# Finding the strain along [1-100] under uniaxial stress that gives KHgSb (P6_3/mmc) the wanted density

Calculations with PET-OMAD-S in UPET 0.3.1 were used to determine the strain along [1-100] under uniaxial stress for which KHgSb (P6_3/mmc) reaches a density of 6.040 g/cm³, within 0.005 g/cm³. The available runs are restricted to -4.5, -3, -1.5 and 0 %, and intermediate settings were not computed.

The search began at -3 %, where the value is 6.006 g/cm³.

It is known that stretching a crystal usually lowers its density. As the value so far is too low, the search turned to -4.5 %, where the result was 6.038 g/cm³. The target, 6.040 g/cm³, is thus reached within the tolerance after two runs, and the search ends.